The maximum gap near the Fermi level of point defects in crystals that contain gallium and the search for a target value

This section describes a search among 10 point defects in crystals that contain gallium for a maximum gap near the Fermi level of 1.750 eV, allowing 0.040 eV. Candidates are calculated one at a time with PBE in VASP. The table below lists the distance to the site's neighbours of each candidate, as known from earlier calculations.

```
candidate   crystal structure                      defect  mean distance to neighbours (Å)
GaInO3                    R32                     4.17% H                             1.96
AlGaIn2O6               P-6m2  Cd-doped, cell of 30 atoms                             2.30
Ga5InN6                    R3   P-doped, cell of 24 atoms                             2.31
Nb3Ga3N8                   Pm  Zn-doped, cell of 28 atoms                             2.05
Ga6AsP5                    R3  Si-doped, cell of 24 atoms                             2.30
GaAlP2                  P-4m2   S-doped, cell of 32 atoms                             2.47
AlGa2N3                    R3  Si-doped, cell of 24 atoms                             1.79
Al2GaBAs4                  Pm  Ge-doped, cell of 32 atoms                             2.58
Al2Ga3InN6                 Cm   O-doped, cell of 24 atoms                             2.09
Al2GaInN4                 I-4  Sn-doped, cell of 32 atoms                             2.11
```

Among point defects in crystals that contain gallium, a larger distance to the site's neighbours mostly goes with a smaller maximum gap near the Fermi level, as earlier results show. This tells us which candidates to try first. The search opens with Cd-doped AlGaIn2O6, which gives 1.530 eV. Too low. Following the rule of thumb, we move to a smaller distance to the site's neighbours and calculate Sn-doped Al2GaInN4 (2.11 Å), which gives 1.498 eV. Contrary to the rule of thumb, Sn-doped Al2GaInN4 takes us further from the target. The distance to the site's neighbours evidently does not decide the matter alone, and we continue. Since the value is too low, we choose GaInO3 with 4.17% H, which has a smaller distance to the site's neighbours of 1.96 Å. The calculation yields 1.774 eV. This value lies within the tolerance of the target, so this crystal is the one we were looking for.